The question was which of these 10 crystals that contain gallium reaches a shear modulus of 74 GPa, give or take 2 GPa. I worked through them one by one with SevenNet-0+D3(BJ) in SevenNet.

The table below lists the mean nearest-neighbour distance of each candidate, which I took from earlier calculations.

| candidate | structure | mean nearest-neighbour distance (Å) |
|---|---|---|
| AlGa3In2P6 | P3m1 | 2.39 |
| GaTlSeS | P3m1 | 2.53 |
| TaGaO4 | P2/c | 1.94 |
| Al3Ga4As7 | C2 | 2.45 |
| MgZnGa4O8 | F-43m | 1.99 |
| ScGaCu2O4 | P-3m1 | 1.90 |
| Al2Ga2Sb3As | Cm | 2.56 |
| AlGaIn2O6 | R-3 | 1.97 |
| AlGa3In2N6 | P3m1 | 1.96 |
| Ga2O3 | C2/m | 1.88 |

The choice was guided by earlier results on crystals that contain gallium: those with a larger mean nearest-neighbour distance mostly have a lower shear modulus.

First up was TaGaO4, at 79 GPa. That was too high. I tried MgZnGa4O8 next, with a mean nearest-neighbour distance of 1.99 Å, which is larger, and found 66 GPa. Joining the last two results with a straight line, I expected the target at a mean nearest-neighbour distance of roughly 1.96 Å. So I took AlGa3In2N6 (1.96 Å) and got 73 GPa. So this is the crystal I was looking for, and I stopped after three runs.